The question is at which share of Ti replaced by Zr the band gap of TiSeS (single layer) reaches 0.17 eV, within 0.05 eV. Calculations with HSE03 in VASP 6.6.1 answer it. The calculations used structures relaxed earlier with PBEsol. Only the settings 25, 50, 75 and 100 % are available for runs.

The first setting is 50 %. It yields 0.36 eV.

This value is too high. One run does not show which way to go. A second run is therefore made at 100 %. It gives 1.16 eV.

The last step went the wrong way. The next run is at 25 %, on the other side. It gives 0.16 eV.

This value is within the tolerance around the target of 0.17 eV. The search is complete after three runs.

Interpolating between the runs gives about 26.2 % for exactly 0.17 eV.